This search covers 11 crystals of space group P3m1 that contain tellurium. It seeks a lattice parameter a of 4.2189 Å (tolerance 0.0300 Å) and calculates it with LDA in CP2K for one candidate at a time. The table gives the known mean atomic mass for every candidate.

| candidate | mean atomic mass (u) |
|---|---|
| Al4TeSeS2 | 47.33 |
| AlSb2AsTe5 | 109.27 |
| ZnCdTeSe | 96.09 |
| Al4In4Te2Se3S3 | 72.22 |
| HgZnTe2 | 130.29 |
| Cd5HgTe4Se2 | 119.25 |
| Zn3CdTe2Se2 | 90.21 |
| Ga4TeSeS2 | 68.70 |
| MgHg2Te2Se | 126.61 |
| VMoTe2Se2 | 93.34 |
| In4TeSeS2 | 91.25 |

Guide for crystals of space group P3m1 that contain tellurium, from earlier results: a higher mean atomic mass mostly comes with a larger lattice parameter a.

1. The search starts with VMoTe2Se2, which gives 3.4002 Å.
2. That is too low, so a crystal with a higher mean atomic mass is next: HgZnTe2, at 130.29 u. It gives 4.4019 Å.
3. The last two results, on a straight line, call for a mean atomic mass near 123.54 u. MgHg2Te2Se comes closest with 126.61 u and gives 4.4825 Å.
4. MgHg2Te2Se goes the wrong way despite its mean atomic mass. Other factors count too, and the search continues. Because the result is too high, AlSb2AsTe5 is calculated next. Its mean atomic mass of 109.27 u is lower, and it yields 4.1991 Å.

That matches the target of 4.2189 Å, so this is the crystal sought. The search ends after four runs.